A search was made among 9 films with (11-20) faces for an ionisation energy of 5.138 eV, within 0.080 eV, with each candidate calculated in turn using PBE in GPAW. These calculations were performed on structures relaxed in advance with PBEsol. For each candidate, the band gap obtained in earlier calculations is listed in the table that follows.

| candidate | crystal structure | film | band gap (eV) |
|---|---|---|---|
| MgCdSeS(11-20) | P3m1 | 4.2 Å | 2.946 |
| CdGeAsP(11-20) | R3m | 10.2 Å | 0.147 |
| MgSnO3(11-20) | R-3 | 10.6 Å | 1.300 |
| In2SbP(11-20) | R3m | 6.5 Å | 0.332 |
| MgHg2SeS2(11-20) | P3m1 | 8.4 Å | 1.288 |
| CaSb2O6(11-20) | P-31m | 5.3 Å | 1.821 |
| AlGaO3(11-20) | R3c | 4.9 Å | 2.008 |
| AgBiS2(11-20) | R-3m | 6.2 Å | 0.711 |
| ScInPN(11-20) | R3m | 7.5 Å | 1.315 |

The choice of candidates was guided by earlier results for films with (11-20) faces, in which the ionisation energy was mostly higher where the band gap was larger.

MgHg2SeS2(11-20) was calculated first, and its ionisation energy was found to be 5.748 eV. To lower the result, a candidate with a smaller band gap was selected, namely In2SbP(11-20) (0.332 eV). It gave 4.731 eV. A linear estimate based on the last two results gave a band gap of about 0.715 eV. The candidate AgBiS2(11-20), with 0.711 eV, was closest and resulted in 5.118 eV. This result identified the crystal that had been sought, after three runs.